This study seeks the biaxial strain in the (001) plane that brings the density of FeNiN (P4/mmm) to 7.487 g/cm³, within 0.009 g/cm³, by means of PBEsol calculations with VASP 6.6.1. The set of settings at which runs were possible comprises 0, +0.5, +1 and +1.5 % and no others.

We begin at +1 %, which gives 7.544 g/cm³. The current value is too high. As stretching a crystal usually lowers its density, the appropriate next setting is +1.5 %, for which the calculation returned 7.487 g/cm³. This value lies within the tolerance, and the search therefore ends after two runs.